## A search over biaxial strain in the (001) plane for a chosen band gap of ZrO2 (P2_1/c)

To find the biaxial strain in the (001) plane at which ZrO2 (P2_1/c) had a band gap of 3.522 eV, within 0.007 eV, a series of AM05 calculations was run in VASP. Prior to these calculations, PBE had been used to relax the crystal structures. Runs were possible at 0, +0.75, +1.5 and +2.25 % and at no intermediate or further settings.

Starting at 0 %, the first result was 3.622 eV. Since the first run was at the limit of the range and gave too high a value, every remaining candidate lay on one side of it. The following run used +0.75 % and returned 3.574 eV. A straight line through the last two runs reached the target at about +1.56 %. The nearest available setting was +1.5 %, which gave 3.535 eV. That step moved towards the target without reaching it, and a run further on, at +2.25 %, gave 3.502 eV. No setting met the tolerance. The neighbouring settings +1.5 % and +2.25 % bracketed the target of 3.522 eV, and the nearer result came from +1.5 %, at 3.535 eV. Linear interpolation between them placed the target at about +1.80 %.